### Which of the crystals that contain cobalt has the maximum instantaneous d-shell moment we want

Which of these 9 crystals that contain cobalt has a maximum instantaneous d-shell moment of 1.390 μB, give or take 0.030 μB? We go through them one by one, computing the maximum instantaneous d-shell moment with PBEsol+DMFT in w2dynamics. All crystal structures had been relaxed with r2SCAN before these calculations were run. The calculations assume a paramagnet at 600 K.

From earlier calculations we already know the maximum lasting d-shell moment of each candidate, which is listed here:

```
candidate,structure,max. lasting moment of a d shell (μB)
Co2SiGe3,Pn-3m,0.05
Ga4Co3Ir,Im-3m,0.26
Ti2FeCoSb2,R3m,0.94
Ta2Co,I4/mcm,0.08
Mn4Co2SiGe,P-4m2,2.98
CoCu,CsCl type,1.23
Al4Co2RhRu,I4/mmm,0.14
CoPt7,Fm-3m,1.91
Al2CoNi5,I4/mmm,0.88
```

What guides the choice is a trend in earlier results for crystals that contain cobalt: where the maximum lasting d-shell moment is larger, the maximum instantaneous d-shell moment is mostly larger too. The first calculation is for CoPt7, and the result is 2.019 μB. The value lies above the target. A crystal with a smaller maximum lasting d-shell moment should help, so Al2CoNi5 (0.88 μB) is next, giving 1.555 μB. A straight line through the last two results puts the target at a maximum lasting d-shell moment of about 0.51 μB. Among the candidates left, Ga4Co3Ir comes nearest with 0.26 μB, and it gives 1.394 μB. With that result, close to 1.390 μB, this crystal is the one the search was looking for.